**Which share of Sb replaced by As gives LaSb (rock salt) the Poisson's ratio we want?**

Using PBEsol in VASP, I look for the share of Sb replaced by As at which the Poisson's ratio of LaSb (rock salt) equals 0.2607, within 0.0007. Keep in mind that the calculations cover just 0, 25, 50, 75 and 100 %. Values in between were not computed.

I start at 0 % and get 0.2689. Too high on the first run, at a setting that cannot be pushed further: so the remaining candidates all lie on one side. The next run uses 25 % and gives 0.2669. I moved in the right direction but fell short, so the next run is at 50 %, further on. It gives 0.2628. The last step went the right way but not far enough, so I go further, to 100 %. This gives 0.2561. According to a linear estimate from the last two runs, about 66 % should hit the target. The nearest available choice is 75 %. It yields 0.2591. The search ends without a match. The target of 0.2607 lies between the results for 50 % and 75 %, which are neighbours, yet both miss the tolerance. I report 75 % as the closest, with 0.2591. Interpolating linearly between the two gives about 64 %.

The following table gathers the runs described above, listed in the order I ran them.

| share replaced (%) | Poisson's ratio |
|---|---|
| 0 | 0.2689 |
| 25 | 0.2669 |
| 50 | 0.2628 |
| 100 | 0.2561 |
| 75 | 0.2591 |